Using r2SCAN in VASP 6.6.1, we look for the pressure at which the lattice parameter b of Ti3Cu5IrW (Amm2) equals 4.3755 Å to within 0.0040 Å. Keep in mind that calculations are available only at 0, 2, 4, 6 and 8 GPa, so the answer has to be one of these settings.

The first run, at 6 GPa, gives 4.3316 Å. So far the result is too low. Recall that pressure usually shortens the lattice parameters. Following that, we try 2 GPa next and obtain 4.3647 Å. The linear estimate through the last two runs is about 0.7 GPa. At 0 GPa, the nearest setting available, the result is 4.3827 Å. No setting meets the tolerance. The target of 4.3755 Å lies between the results for 0 GPa and 2 GPa, which are neighbouring settings, but neither result is close enough. The closer of the two is 0 GPa, with 4.3827 Å. A straight line between the two results reaches 4.3755 Å at about 0.8 GPa.